Among 12 crystals of space group C2/m, which one reaches a density of 4.335 g/cm³ within 0.300 g/cm³? PBEsol calculations in Quantum ESPRESSO 7.5 test one candidate at a time. The table lists the known mean atomic mass of every candidate.

| candidate | mean atomic mass (u) |
|---|---|
| Na2MoO3 | 31.65 |
| ScAlO3 | 23.99 |
| MgSiO3 | 20.08 |
| YAl2InN4 | 39.21 |
| MnFe6 | 55.72 |
| W4Mo | 166.26 |
| GaInCu2O4 | 46.95 |
| Ta2Nb5P7 | 74.52 |
| Sc2Ti2S7 | 37.28 |
| ZnGeO3 | 37.20 |
| V2ZnO6 | 29.25 |
| Hf2TiWC4 | 79.59 |

For crystals of space group C2/m, earlier results link a higher mean atomic mass to a higher density in most cases. The choice of the next candidate follows this trend.

Starting with MnFe6, the result is 8.537 g/cm³. To lower the result, a crystal with a lower mean atomic mass is taken: MgSiO3 (20.08 u). Its result is 3.635 g/cm³. A straight line through the two latest results gives about 25.17 u for the mean atomic mass. The nearest candidate left, ScAlO3 at 23.99 u, gives 3.559 g/cm³. The rule of thumb fails for ScAlO3, whose result moved away from the target. The mean atomic mass does not settle the matter alone. Since the value lies below the target, Na2MoO3 is chosen next for its higher mean atomic mass of 31.65 u. It yields 4.714 g/cm³. The value is too high. With a lower mean atomic mass of 29.25 u, V2ZnO6 is next and gives 4.478 g/cm³. The result lies within the tolerance, so this crystal is the one sought. The search took five runs.